We want the share of Y replaced by Al at which Y3InN4 (Pmmm) has a mean nearest-neighbour distance of 2.147 Å, within 0.030 Å. The calculations for this are done with PET-OMAD-S in UPET 0.3.1. The available settings are 0, 33.3, 66.7 and 100 %, and runs can only be done at these values.

At 0 %, the first calculation gives 2.391 Å. Here is what we know so far: the first run used the end of the range, and its value is too high. The remaining settings all lie on one side of it. Trying 33.3 % next, we get 2.237 Å. With a straight line through the two latest results, we expect the target near 53 %. The nearest setting we have is 66.7 %, and there we get 2.218 Å. Good direction, but not enough. We try 100 %, further on, which gives 2.051 Å. So the search ends without a match. The target, 2.147 Å, lies between the results of the neighbouring settings 66.7 % and 100 %, and neither is close enough. Of the two, 66.7 % comes closest with 2.218 Å. If we join the two results with a straight line, it crosses the target at about 81 %.

The runs described so far are gathered in the table below, from first to last.

```
share replaced (%),mean nearest-neighbour distance (Å)
0,2.391
33.3,2.237
66.7,2.218
100,2.051
```